Among 9 crystals of space group P4_2/nmc, one with a band gap of 0.70 eV ± 0.10 eV is sought. Each candidate is calculated in turn, using r2SCAN in VASP 6.6.1. Geometry relaxation was done separately, with PBEsol.

For each candidate the mean atomic mass is known in advance:

| candidate | mean atomic mass (u) |
|---|---|
| Cd3P2 | 80 |
| SnO2 | 50 |
| TiO2 | 27 |
| Hg3P2 | 133 |
| Cu3P2 | 51 |
| Al4Te | 47 |
| ZrSe2 | 83 |
| ZrO2 | 41 |
| Zn3P2 | 52 |

For crystals of space group P4_2/nmc, earlier results indicate that band gaps mostly fall as mean atomic masses rise. Candidates are chosen accordingly.

First candidate: ZrO2. Its band gap is 4.58 eV.

A candidate with a higher mean atomic mass should bring the value down. The next one is Hg3P2, whose mean atomic mass is 133 u, and it gives 0.00 eV.

The value is too low. ZrSe2, with a lower mean atomic mass of 83 u, comes next and gives 0.71 eV.

This crystal satisfies the search for 0.70 eV. Total: three runs.